Goal: find the share of In replaced by Pb at which the lattice parameter c of InO (I4/mmm) reaches 9.7641 Å, within 0.0200 Å. We run BEEF-vdW calculations in VASP. The only settings we can calculate are 0, 5.56, 10 and 25 %.

At 0 % the calculation returns 9.6516 Å.

At the extreme setting tried first, the value is too low, so only one direction is open. The next run takes 5.56 % and returns 9.7566 Å. The value is close enough to 9.7641 Å, so the search closes after two runs.